For Bi2Sb2Te3S3 (Cm), we look for the share of S replaced by Se giving a density of 6.80 g/cm³, accepting results within 0.02 g/cm³. The calculations use PBE+D3(BJ) in VASP. Only the settings 0, 16.7, 50, 83.3 and 100 % are available for runs in this workflow.

A first calculation at 100 % returns 7.15 g/cm³. The first run used a setting at the end of the available range, and its result was too high. Only settings on one side therefore remain, and the next to try is 50 %, which gives 6.92 g/cm³. Drawing a straight line through the two most recent points suggests about 24 %. The closest setting that can be used is 16.7 %, yielding 6.79 g/cm³. This lies within the tolerance, so the search ends.